Dependence of the maximum zone-centre phonon frequency without LO shift of HfSiO4 (F-43m) on biaxial strain in the (001) plane

Sought: the biaxial strain in the (001) plane that gives HfSiO4 (F-43m) a maximum zone-centre phonon frequency without LO shift of 1059 cm⁻¹ ± 1 cm⁻¹. Method: PBE. Program: VASP. Calculations are available only at -2.25, -1.5, -0.75 and 0 %.

An initial calculation at 0 % gives 1055 cm⁻¹. The value from the first run, taken at the outermost setting, was too low. This left one side of the range open, and -0.75 % was tried next, with the result 1061 cm⁻¹. No setting meets the tolerance. The neighbouring settings -0.75 % and 0 % bracket the target 1059 cm⁻¹, but neither result is close enough. The closest is -0.75 %, with 1061 cm⁻¹. Linear interpolation between the two results reaches the target at about -0.50 %.